It was to be found at which biaxial strain in the (0001) plane the volume per atom of AlB2As3 (P3m1) comes to 18.102 Å³, within 0.040 Å³. For this, calculations were run with rVV10 in the unnamed plane-wave code. Only -0.8, 0, +0.8 and +1.6 % are available as settings for these runs.

A value of 17.856 Å³ was obtained from the first run, at 0 %.

It is known that stretching a crystal usually gives it more volume. With the current value too low, the search was therefore moved to +0.8 %, where 18.100 Å³ was found.

The tolerance is met by this value, so the search was concluded.